**Identifying crystals of space group Imma with a target formation energy**

Among 13 crystals of space group Imma, we seek one with a formation energy of -2.75 eV/atom to within 0.06 eV/atom, calculating the formation energy with PBE+U in VASP 6.6.1 for one candidate at a time. The table below lists the previously known mean atomic mass of each candidate.

```
candidate,mean atomic mass (u)
MnAlNiO4,29
CsNiHgF6,56
RbNaVF6,30
RbMgMnF6,31
Fe2PtO4,53
KGaNiF6,31
CsVMnF6,39
VCoRhO4,40
RbCoRhF6,40
HfNiAgO4,58
NaZrMnO4,33
CsCrAgF6,45
ZnCrAlO4,30
```

Among crystals of space group Imma, previous calculations show that a higher mean atomic mass generally accompanies a higher formation energy. The selection is informed by this correlation.

1. The initial calculation, for CsNiHgF6, returns a formation energy of -2.16 eV/atom.
2. As this exceeds the target, a crystal with a lower mean atomic mass is chosen next: CsCrAgF6, with 45 u, which gives -2.57 eV/atom.
3. The result is above the target, so VCoRhO4, with a lower mean atomic mass of 40 u, is calculated next and gives -1.73 eV/atom.
4. For VCoRhO4, the value departed from the target rather than approaching it, which shows that the mean atomic mass is not the sole factor. Further candidates are considered. With the value too high, a lower mean atomic mass is sought, and RbNaVF6 (30 u) is selected. It returns -3.06 eV/atom.
5. The result is below the target, so NaZrMnO4, with a higher mean atomic mass of 33 u, is calculated next and gives -2.77 eV/atom.

Agreement with -2.75 eV/atom is achieved within the tolerance, identifying this crystal as the one sought.